For SiGe (Pm), we look for the share of Ge replaced by C that brings the formation energy to 0.324 eV/atom, within 0.004 eV/atom. Each setting is calculated with PBE, using VASP. Possible runs are restricted to the settings 0, 33.3, 66.7, 83.3 and 100 %.

Run 1 is at 33.3 %. It gives 0.302 eV/atom. The result lies below the target. To find the direction, a second point is calculated at 0 %. It gives 0.019 eV/atom. Since the last step went the wrong way, we try 66.7 % instead and obtain 0.315 eV/atom. That moved toward the target without reaching it. Going further, to 100 %, gives 0.437 eV/atom. Since the results at 66.7 % and 100 % bracket the target, we try 83.3 %, which lies in between, and get 0.325 eV/atom. The result falls within the tolerance. No further runs are needed. An interpolation of the runs gives about 81.6 % for exactly 0.324 eV/atom.